**Crystals of space group P3m1 that contain sulfur with a given formation energy**

Target: a formation energy of −1.4414 eV/atom (within 0.0200 eV/atom) among 9 crystals of space group P3m1 that contain sulfur. Candidates are calculated one at a time with PET-MAD-S 1.6 using UPET 0.3.1.

Each candidate with its known mean atomic mass:

```
candidate   mean atomic mass (u)
Zn8Se3S5                   57.52
Mg4TeSeS2                  45.99
HgPbS2                    117.98
MgZn7Se2S6                 52.02
CdPbS2                     95.93
ZnPbS2                     84.17
MgCd7Se2S6                 72.59
CuInS2                     60.62
Zn6HgPbS8                  66.03
```

Among crystals of space group P3m1 that contain sulfur, a higher mean atomic mass has mostly gone with a higher formation energy in earlier results. The choice of the next candidate relies on this, within crystals of space group P3m1 that contain sulfur only. The first candidate is Zn8Se3S5, with a formation energy of −0.9540 eV/atom. Too high: the search moves to a lower mean atomic mass, choosing Mg4TeSeS2 (45.99 u). The result is −1.4389 eV/atom. This crystal is the one that was looked for. No further candidates are checked.